## The biaxial strain in its plane at which TaTeS (single layer) attains a given mean nearest-neighbour distance

The question is at which biaxial strain in its plane the mean nearest-neighbour distance of TaTeS (single layer) reaches 2.565 Å, within 0.001 Å. Calculations with PBEsol in Quantum ESPRESSO provide the answer. Only the settings 0, +1, +2 and +4 % can be examined, as the runs are restricted to these values.

At +2 %, the initial run yields 2.576 Å. It is known that stretching a crystal usually moves its atoms apart. As the result so far was too high, the search continued with +1 %, yielding 2.570 Å. The straight line connecting the two latest results crosses the target at about +0.2 %, and the nearest available choice, 0 %, gives 2.565 Å. That result falls within the tolerance, which brought the search to an end.